Locating a specified formation energy among crystals that contain titanium

Which of 10 crystals that contain titanium has a formation energy of -2.43 eV/atom within 0.10 eV/atom? Candidates are calculated one at a time with PBE in Quantum ESPRESSO. The mean atomic mass of each candidate is already known and is listed below.

```
candidate           mean atomic mass (u)
HfTiSi3Ge (C2)                        64
HfTiC2 (Cmmm)                         63
Zr2TiMoSi8 (P2)                       46
TiAg3 (Imm2)                          93
ZrTiO4 (P-4m2)                        34
ZrTi2N3 (I4/mmm)                      38
TiAlPtRu (P4mm)                       93
SrCaHfTiO6 (F-43m)                    45
TiCu2Au (F-43m)                       93
NaLiTi2O4 (C2/m)                      24
```

The choice of candidate follows a trend seen in earlier results for crystals that contain titanium. There, a higher mean atomic mass mostly comes with a higher formation energy. First run: TiAlPtRu, giving -0.87 eV/atom. To bring the value down, a crystal with a lower mean atomic mass is taken: HfTiC2, at 63 u. Its result is -0.06 eV/atom. The result for HfTiC2 moved away from the target, contrary to the rule of thumb. The mean atomic mass is therefore not the only factor. The search continues. Since the value exceeds the target, NaLiTi2O4 is chosen next for its lower mean atomic mass of 24 u. Result: -2.50 eV/atom. This crystal meets the target of -2.43 eV/atom within tolerance. The search ends after three runs.